Task: find the pressure at which Sc (hcp) has a Poisson's ratio of 0.2783, give or take 0.0010. Each run uses PBEsol in VASP. Calculations can be run at 0, 2, 4 and 6 GPa, and at no other setting.

At 0 GPa, the starting point, the value is 0.2508. The first setting was the outermost one available. Its value was too low. So the remaining choices all lie on one side. We try 2 GPa next and obtain 0.2608. From the last two runs, a linear estimate gives roughly 5.5 GPa. The closest setting we can use is 6 GPa. There the value is 0.2778. This is within the tolerance, so the search ends.

All of these runs are collected in the following table. They appear in the order they were carried out.

```
pressure (GPa),Poisson's ratio
0,0.2508
2,0.2608
6,0.2778
```